Among 13 crystals of space group I-4, one was sought whose band gap came to 1.5 eV, to within 0.1 eV. The candidates were calculated one by one with PBE, using VASP 6.6.1. Values of the volume per atom, known for each candidate from earlier work, are given in the table below.

```
candidate   volume per atom (Å³)
Mg2GeSe4                    27.0
Al2CuAgS4                   20.1
GaInAg2S4                   23.6
MgCu2PbTe4                  31.7
GaInCu2Se4                  24.1
AgGe2BiP4                   24.0
InTlCu2Se4                  26.1
ScHf2TaO8                   11.2
Al5Sb4As                    28.8
Si9Pb                       22.0
CsLiTeO4                    21.4
SnCO4                       13.1
GaInCu2S4                   20.5
```

In choosing among the candidates, use was made of earlier results for crystals of space group I-4: those with a larger volume per atom had mostly shown a smaller band gap. Starting with Al5Sb4As, the calculation gave 1.3 eV. Since the result was too low, the search moved to Mg2GeSe4, a crystal with a smaller volume per atom of 27.0 Å³. Its value was 1.5 eV. This crystal was therefore the one sought, and the search ended after two runs.